Among 10 crystals of space group C2/m that contain selenium, which one reaches a net spin moment per atom of 0.16 μB, to within 0.01 μB? Candidates are calculated one by one with PBE+D3(BJ) in VASP 6.6.1.

For each candidate, the table below lists the density of states near the Fermi level from earlier calculations.

```
candidate   DOS within 0.2 eV of the Fermi level (states/eV per atom)
VPt2Te2Se4                                                       0.54
VSnSe2S2                                                         0.56
VPtSe2S2                                                         0.40
Zr2VSe4S2                                                        0.53
Ti2VSe4S2                                                        0.51
HfVSe4                                                           0.48
VSn2Se4S2                                                        0.57
VSnSe4                                                           0.59
VPtSe4                                                           0.40
VPt2Se6                                                          0.46
```

Among crystals of space group C2/m that contain selenium, the density of states near the Fermi level and the net spin moment per atom have mostly moved in opposite directions in earlier results: where the density of states near the Fermi level is higher, the net spin moment per atom is usually smaller. The search uses this as a guide.

The calculation for VSnSe2S2, the first candidate, gives 0.13 μB.

That is too low, so the next candidate should have a lower density of states near the Fermi level: Ti2VSe4S2, with 0.51 states/eV per atom. It gives 0.12 μB.

Ti2VSe4S2 does not follow the rule of thumb: its result moved away from the target. So density of states near the Fermi level is not the whole story. The search goes on. Since the value is too low, a lower density of states near the Fermi level is needed. VPtSe2S2 has 0.40 states/eV per atom and gives 0.19 μB.

The last two results, on a straight line, call for a density of states near the Fermi level near 0.45 states/eV per atom. VPt2Se6 comes closest with 0.46 states/eV per atom and gives 0.16 μB.

That matches the target of 0.16 μB, and the search stops after four runs.